Calculations with MACE-MPA-0+D3(BJ) in MACE 0.3.16 are used to find which of 12 crystals that contain hafnium has a volume per atom of 24.139 Å³, within 0.500 Å³. They are made for one candidate at a time.

The mean atomic mass is already known for all candidates. It is listed in the following table.

```
candidate,structure,mean atomic mass (u)
HfGe2SnO8,Cmm2,47.54
ZrHfS6,Pm,57.76
Ba3Hf2TiO9,P-3m1,64.06
Ba3HfTi2O9,Amm2,55.35
Sr2HfPbO6,P4/m,65.69
ZrHfPb2O6,P4/mmm,78.01
HfSnSe2S2,P2/m,86.54
HfTiS4,P2/m,59.10
HfTi2VO8,Pmm2,37.76
HfSn3S8,C2/m,65.92
Zr2Hf3Se10,P-3m1,100.51
HfS2,Pca2_1,80.87
```

The choice is guided by what earlier results show for crystals that contain hafnium: a higher mean atomic mass usually comes with a larger volume per atom.

First we calculate Sr2HfPbO6, which gives 14.334 Å³. Too low. Following the rule of thumb, we choose Zr2Hf3Se10, whose mean atomic mass of 100.51 u is higher, and find 24.152 Å³. Its result lies within the tolerance of the target, so this is the crystal sought, found after two runs.